# Which biaxial strain in the (0001) plane gives CdSiN2 (R3m) the volume per atom we want?

The task is to find the biaxial strain in the (0001) plane at which CdSiN2 (R3m) has a volume per atom of 11.941 Å³, within 0.020 Å³, using PBEsol calculations in VASP. Not every setting is open to calculation. Runs can be carried out at -1, -0.5, 0, +0.5 and +1 % only.

To begin with, a calculation at 0 % yields 12.132 Å³. It is well established that stretching a crystal usually gives it more volume. Given that the current value is too high, -0.5 % is the natural next choice, and it yields 12.042 Å³.

By a linear estimate from the last two runs, the target lies near -1.06 %. The run at -1 %, the nearest setting available, gives 11.953 Å³. That is within the tolerance, so the search ends after three runs.